The question is which of 12 crystals of three elements has an effective electron mass of 0.280 mₑ, within 0.010 mₑ. The effective electron mass is calculated for one candidate at a time with LDA in Elk 10.4.9. These calculations start from structures relaxed with r2SCAN.

Earlier calculations give the band gap of each candidate. The table lists these values.

\begin{tabular}{lr}
\hline
candidate & band gap (eV) \\
\hline
Al3SbAs2 (P3m1) & 0.545 \\
NbGaPt (half-Heusler) & 0.450 \\
TaAlPt (half-Heusler) & 0.502 \\
YGaN2 (P-4m2) & 0.336 \\
TaTlPt (half-Heusler) & 0.988 \\
TaGaPt (half-Heusler) & 0.921 \\
CdPbSe2 (P-4m2) & 0.592 \\
KInBr2 (P-3m1) & 2.510 \\
CsK2P (Heusler) & 0.966 \\
Al3InN4 (Pm-3m) & 1.868 \\
NbInPt (half-Heusler) & 0.469 \\
ScAl3N4 (Pm-3m) & 1.934 \\
\hline
\end{tabular}

Among crystals of three elements, a larger band gap mostly goes with a larger effective electron mass. This rule comes from earlier results. It is used to pick the next candidate.

1. For NbGaPt, the first candidate, the effective electron mass is 0.107 mₑ.
2. The result falls short. Next comes TaTlPt, with a larger band gap of 0.988 eV. The calculation gives 0.720 mₑ.
3. If the last two results are joined by a straight line, the target corresponds to a band gap of roughly 0.602 eV. Among those not yet calculated, CdPbSe2 (0.592 eV) is nearest, and the result is 0.285 mₑ.

This result meets the target of 0.280 mₑ. The search ends with this crystal.